## Which biaxial strain in the (100) plane gives SiO2 (I4_1/amd) the wanted minimum direct gap

I looked for the biaxial strain in the (100) plane at which the minimum direct gap of SiO2 (I4_1/amd) comes to 5.95 eV, within 0.06 eV, using PBEsol in VASP. We can only run the calculations at 0, +1.5, +3 and +4.5 %.

The first setting is +4.5 %. The result is 5.51 eV. With the first run at the limit of the range giving a value that was too low, every remaining setting lies on one side of it. Next in line was +1.5 %, which gave 6.32 eV.

The linear estimate from the last two runs is about +2.9 %. The closest setting available is +3 %, giving 5.91 eV. That is within the tolerance of the target, so the search ends here.